### Films with (100) faces and their ionisation energies: finding a match

The goal is an ionisation energy of 4.96 eV, with a tolerance of 0.10 eV, among 11 films with (100) faces. We work through them one by one with LDA calculations in VASP. Earlier calculations give us the band gap for each candidate. They are collected here:

```json
[
  {"candidate": "Zr2TeSO2(100)", "crystal structure": "P2_1", "film": "17.4 Å", "band gap (eV)": 0.963},
  {"candidate": "ZrTiO4(100)", "crystal structure": "I-4m2", "film": "3.9 Å", "band gap (eV)": 3.613},
  {"candidate": "Si2GeC(100)", "crystal structure": "Pmn2_1", "film": "8.4 Å", "band gap (eV)": 0.337},
  {"candidate": "Zn4CdSe5(100)", "crystal structure": "I-4m2", "film": "8.0 Å", "band gap (eV)": 1.609},
  {"candidate": "Li3ICl2(100)", "crystal structure": "I4/mmm", "film": "3.9 Å", "band gap (eV)": 3.300},
  {"candidate": "YBiTeO2(100)", "crystal structure": "I4mm", "film": "3.9 Å", "band gap (eV)": 1.592},
  {"candidate": "TaNbO5(100)", "crystal structure": "Pmn2_1", "film": "3.8 Å", "band gap (eV)": 2.717},
  {"candidate": "CsPbBr3(100)", "crystal structure": "I4/mcm", "film": "15.9 Å", "band gap (eV)": 1.959},
  {"candidate": "SnPb4Se5(100)", "crystal structure": "I4/mmm", "film": "4.3 Å", "band gap (eV)": 1.251},
  {"candidate": "TaAlO4(100)", "crystal structure": "I-4m2", "film": "7.6 Å", "band gap (eV)": 3.087},
  {"candidate": "Sr2HfSnO6(100)", "crystal structure": "I4/m", "film": "5.6 Å", "band gap (eV)": 3.022}
]
```

Among films with (100) faces, a larger band gap has mostly gone with a higher ionisation energy in earlier results, so we can use the band gap as a guide. We start with Sr2HfSnO6(100), and its ionisation energy comes out at 5.72 eV. Since that's too high, we look for a smaller band gap. For TaNbO5(100) the band gap is 2.717 eV, and the result is 7.03 eV. Against what the rule of thumb suggests, TaNbO5(100) takes us further from the target, which shows the band gap isn't the whole story. We're over the target, so the next candidate should have a smaller band gap. Zr2TeSO2(100) has 0.963 eV, and it comes out at 5.52 eV. Too high. We go to a smaller band gap and take Si2GeC(100), whose band gap is 0.337 eV. That gives 5.00 eV. This is close enough to the target of 4.96 eV, so the search can stop with this crystal.